# Candidate search by density across crystals of space group P6_3mc

Target: a density of 9.6 g/cm³, within 0.2 g/cm³, among 11 crystals of space group P6_3mc. Each candidate is calculated in turn with PBE+D3(BJ) in VASP. Each candidate's mean atomic mass is available beforehand, as listed here.

```
candidate  mean atomic mass (u)
WTeS                      114.5
TiTeSe                     84.8
YTeCl                      84.0
HgPbTeSe                  153.6
GeC                        42.3
ReTeS                     115.3
GaInBAs3                   70.0
MoSeS                      69.0
AlGaBP3                    33.4
SrSnO3                     50.9
GaN                        41.9
```

Guided by earlier results for crystals of space group P6_3mc, where a higher mean atomic mass mostly came with a higher density, the search picks candidates accordingly.

Starting with WTeS gives a density of 9.3 g/cm³.

With the result too low, the search moves to ReTeS, whose mean atomic mass is 115.3 u, a higher value. It yields 9.6 g/cm³.

Target of 9.6 g/cm³ met. This crystal is the one the search was after.